Target ionisation energy: 5.98 eV, within 0.20 eV. Candidates: 17 films with (001) faces. Calculated one by one, PBEsol, VASP. Mean nearest-neighbour distance of the candidates, from earlier calculations:

```
candidate,crystal structure,film,mean nearest-neighbour distance (Å)
MgSiO3(001),C2/c,4.9 Å,1.6977
KHgS(001),C2/m,21.3 Å,2.8192
PbSe(001),rock salt,9.1 Å,2.9621
Li9BiSb2(001),Immm,13.9 Å,2.7527
BiPO4(001),Cmcm,3.6 Å,1.6589
MgO(001),rock salt,4.2 Å,2.1057
Sc2AlN3(001),I4/mmm,13.0 Å,2.0629
TeO2(001),P4_12_12,9.3 Å,1.8944
AgBr(001),rock salt,14.2 Å,2.8026
HfTiSeO3(001),–,"7 Å, Se at the surface",2.0332
GaN(001),–,"8 Å, Ga at the surface",2.0875
LuNbO4(001),P2/c,7.8 Å,1.9279
BaTiAg2Se4(001),I222,4.2 Å,2.5459
GeO2(001),P4_12_12,9.0 Å,1.7220
ScNbO4(001),P2/c,10.1 Å,1.9177
PtP2(001),Pa-3,5.7 Å,2.2072
Zr2N2O(001),Pnma,4.2 Å,1.9666
```

We pick using a trend seen before in films with (001) faces. Those with a larger mean nearest-neighbour distance mostly have a lower ionisation energy. The trend is not assumed beyond films with (001) faces.

GeO2(001) first. Result: 8.08 eV.

Over target, so larger mean nearest-neighbour distance next. Candidate BaTiAg2Se4(001), mean nearest-neighbour distance 2.5459 Å. Result: 5.63 eV.

This is below the target, so a crystal with a smaller mean nearest-neighbour distance is next: PtP2(001), with 2.2072 Å. It gives 5.43 eV.

PtP2(001) breaks the trend. Cannot rely on mean nearest-neighbour distance alone. Search goes on. Under target, so smaller mean nearest-neighbour distance next. Candidate HfTiSeO3(001), mean nearest-neighbour distance 2.0332 Å. Result: 6.05 eV.

So this crystal meets the target of 5.98 eV. Search finished after four runs.